### Density of crystals that contain cobalt: screening for a target value

Task: among 13 crystals that contain cobalt, find one with a density of 9.97 g/cm³ ± 0.20 g/cm³. Candidates are calculated one by one with r2SCAN+rVV10 in VASP.

Known mean atomic masses of the candidates:

| candidate | structure | mean atomic mass (u) |
|---|---|---|
| CoSiGe | half-Heusler | 53.2 |
| Co2NiIrGe4 | Pm | 82.4 |
| Co3NiSi8 | Pm-3m | 38.3 |
| FeCoPCl | Pmm2 | 45.3 |
| FeCoB2 | P2_1/m | 34.1 |
| NbCoSi | half-Heusler | 60.0 |
| FeCo3Ni3Pt | P4mm | 75.5 |
| HfCo2MoSi2 | Pmn2_1 | 74.7 |
| MnFeCo3Ni3 | P4mm | 58.0 |
| InCoAgAu | I-4m2 | 119.6 |
| FeCo | CsCl type | 57.4 |
| CoNi7Si4 | P-3m1 | 48.5 |
| CoCu | WC type | 61.2 |

Among crystals that contain cobalt, earlier results indicate that a higher mean atomic mass mostly goes with a higher density. The choice of candidates was guided by this. The search begins with CoNi7Si4, which gives 7.65 g/cm³. Too low. Next is HfCo2MoSi2, whose mean atomic mass is higher (74.7 u). Result: 9.46 g/cm³. Linear estimate: mean atomic mass about 82.1 u. The closest remaining candidate is Co2NiIrGe4, at 82.4 u. Result: 10.02 g/cm³. The crystal sought is therefore this one. No further candidates were examined.